### Crystals of space group I-42m: looking for a suitable longitudinal speed of sound

To find a crystal with a longitudinal speed of sound of 5.753 km/s (within 0.100 km/s) among 16 crystals of space group I-42m, I ran PBEsol calculations in VASP, one candidate after another.

Here are the candidates with their mean atomic mass, which we already know:

```
candidate   mean atomic mass (u)
BeAl2SiAs4                  48.8
ZnAl2SiAs4                  55.9
Zn2AlAgTe4                  97.0
InCd2AuSe4                 106.6
Al4Sb2AsP                   57.2
AlGa2InP4                   50.6
MgZn3Se4                    67.0
GaAl3As4                    56.3
NbCu3Se4                    74.9
Ga4AsP3                     55.8
In4GeSb2Te                 112.9
SrLi2GeS4                   37.8
MgZn2CdO4                   41.4
Li3VO4                      17.0
GaAgHg2S4                   88.4
Cs3NbO8                     51.6
```

For crystals of space group I-42m, previous results suggest that where the mean atomic mass is higher, the longitudinal speed of sound is mostly lower. I let that guide the search.

For ZnAl2SiAs4, the first candidate, the longitudinal speed of sound came out as 5.543 km/s. Since the result is below the target, I picked AlGa2InP4, whose mean atomic mass is lower, at 50.6 u. It came out at 5.965 km/s. Since the result is above the target, I picked Ga4AsP3, whose mean atomic mass is higher, at 55.8 u. It came out at 5.753 km/s. This crystal fits the target, so no further candidates needed checking.